Adjusting the biaxial strain in the (010) plane to give WMoO6 (Pmm2) a chosen volume per atom

For WMoO6 (Pmm2), the task is to find the biaxial strain in the (010) plane at which the volume per atom comes to 14.8 Å³, give or take 0.1 Å³. The runs were done with PET-OMat-S in UPET. Since the calculations can only be done at -2, -1, 0, +1 and +2 %, the question really comes down to which of these settings gets closest.

Starting at -1 %, the value is 14.1 Å³. The current result is too low, and stretching a crystal usually gives it more volume. Putting those two together, the next setting to try was 0 %. It gave 14.3 Å³. The last two points, joined by a straight line, hit the target at about +2.5 %. The nearest setting to that is +2 %, which comes out at 14.8 Å³. That is within the tolerance, so the search stops here.